Screening crystals of space group P6/mmm for a given product of resistivity and mean free path

The aim is to find, among 15 crystals of space group P6/mmm, one whose product of resistivity and mean free path equals 16.60 ×10⁻¹⁶ Ω m² within 0.40 ×10⁻¹⁶ Ω m². Candidates are calculated one at a time with r2SCAN, using the unnamed plane-wave code. For each candidate, the volume per atom from earlier calculations is given below.

| candidate | volume per atom (Å³) |
|---|---|
| Ni3AuSn2 | 16.622 |
| SrGa2Ir3 | 17.699 |
| TaC2 | 9.137 |
| LaPd2 | 22.587 |
| VB2 | 7.753 |
| SrB2 | 13.975 |
| NiGe | 13.908 |
| MgCu2 | 14.036 |
| TaB2 | 9.115 |
| NbAl2 | 16.175 |
| Ni3Sn2Sb | 17.129 |
| AlP2 | 15.447 |
| LaCu2 | 20.619 |
| NbB2 | 9.232 |
| NbP2 | 14.770 |

Earlier results for crystals of space group P6/mmm link a larger volume per atom to a larger product of resistivity and mean free path in most cases, and the candidates are chosen accordingly.

For SrB2, the first candidate, the product of resistivity and mean free path comes out as 13.27 ×10⁻¹⁶ Ω m².

This is below the target, so a crystal with a larger volume per atom is next: SrGa2Ir3, with 17.699 Å³. It gives 11.12 ×10⁻¹⁶ Ω m².

The result for SrGa2Ir3 moved away from the target, against the rule of thumb, so the volume per atom is not the only factor. The search continues. To raise the result, we select LaPd2, with a larger volume per atom of 22.587 Å³. Its value is 16.52 ×10⁻¹⁶ Ω m².

This crystal meets the target, and no further candidates are examined.